The search concerns 10 crystals that contain tantalum, of which one with a maximum zone-centre phonon frequency without LO shift of 761.89 cm⁻¹ (within 30.00 cm⁻¹) is wanted. Each maximum zone-centre phonon frequency without LO shift is calculated separately with PBE in VASP.

The table below lists the volume per atom of the candidates as known from earlier calculations.

\begin{tabular}{lrr}
\hline
candidate & structure & volume per atom (Å³) \\
\hline
LaTaO4 & R-3m & 12.571 \\
Ta2Mo & Fmmm & 17.384 \\
TaAgS3 & R3c & 20.661 \\
ScTaO4 & I-4m2 & 13.500 \\
TaBiO4 & Cmmm & 14.542 \\
TiTaSi2 & R-3m & 16.756 \\
Na2TaNbO6 & P4mm & 12.675 \\
TaNbSb2 & Imm2 & 21.410 \\
Li2TaNbO6 & Pmm2 & 12.745 \\
TaRu & CsCl type & 15.985 \\
\hline
\end{tabular}

For crystals that contain tantalum, a larger volume per atom has mostly been found together with a lower maximum zone-centre phonon frequency without LO shift. The next candidate is chosen on this basis.

A maximum zone-centre phonon frequency without LO shift of 227.71 cm⁻¹ is obtained for the first candidate, TaNbSb2. This is too low, so a crystal with a smaller volume per atom is taken next: TaBiO4, with 14.542 Å³. It gives 741.07 cm⁻¹. The crystal sought is thus found after two runs.